Which of 12 crystals that contain titanium has a shear modulus of 16.6 GPa, within 3.0 GPa? The shear modulus is calculated with PET-OMat-S in UPET, one candidate at a time.

The formation energy of each candidate, known from earlier calculations:

```
candidate           formation energy (eV/atom)
SrTiBePb2 (P4/nmm)                      -0.017
HfTiNbVN4 (P2/m)                        -1.367
TiTa2Ru3 (P4/mmm)                       -0.454
TiAl2GaSb4 (P-4m2)                      -0.025
Ti2AgPt (P4/mmm)                        -0.414
TiCrN (P3m1)                            -0.873
TiFePd (Imma)                           -0.218
TiZn (CsCl type)                        -0.198
TiNbAl2Co4 (Pmm2)                       -0.275
Ti6CrSiC4 (P-6m2)                       -0.685
Ti2SnBrN3 (P4/mmm)                      -0.646
ZrHfTi2Si4 (Pm)                         -0.812
```

Guide for crystals that contain titanium, from earlier results: a higher formation energy mostly comes with a lower shear modulus.

The first candidate is TiCrN. Its shear modulus comes out at 88.1 GPa. Too high, so next is TiAl2GaSb4, with its higher formation energy (-0.025 eV/atom). It comes out at 15.7 GPa. This crystal is the one looked for, found after two runs.